Among 11 crystals of space group R-3m, which one reaches an elastic constant C13 of 45.2 GPa, within 5.0 GPa? We calculate the elastic constant C13 with MACE-MPA-0 in MACE, candidate by candidate.

The volume per atom of every candidate is known from earlier calculations. Here they are.

| candidate | volume per atom (Å³) |
|---|---|
| ZnPb3S4 | 24.20 |
| Ti2Co3Ir3 | 13.35 |
| Al5Ni2 | 14.20 |
| MnAl2B6 | 8.13 |
| Ti3Cd2O8 | 13.27 |
| AlGa2In2N5 | 10.73 |
| CrMoN2 | 9.63 |
| Hf2V3N5 | 9.93 |
| CuMo | 14.12 |
| Mg4CdO5 | 10.42 |
| Zr2V3N5 | 10.14 |

Earlier results for crystals of space group R-3m show a trend. Those with a larger volume per atom mostly have a lower elastic constant C13. We use this to guide the choice.

We start with Al5Ni2. The result is 70.4 GPa. Too high. The next choice is ZnPb3S4, whose volume per atom is larger, at 24.20 Å³. Its result is 46.7 GPa. That crystal meets the target of 45.2 GPa. The search ends after two runs.